Which biaxial strain in the (010) plane yields a density of 7.072 g/cm³ (within 0.020 g/cm³) for VMo3Te6S2 (Pmm2)? We answer with rev-vdW-DF2 calculations in Quantum ESPRESSO 7.5. The set of possible settings consists of -3, -1.5, 0, +1.5 and +3 % and nothing in between.

We start at +3 % and obtain 6.593 g/cm³. The current result is too low. We use the fact that stretching a crystal usually lowers its density and choose 0 % as the next setting. This run gives 6.822 g/cm³. Through the last two results, a straight line hits the target near -3.3 %. At -3 %, the nearest setting we can use, we get 7.073 g/cm³. The result meets the target 7.072 g/cm³ within the tolerance, and we stop here after three runs.

All runs from the steps above appear below, in the order of calculation.

```
strain (%)  density (g/cm³)
3                     6.593
0                     6.822
-3                    7.073
```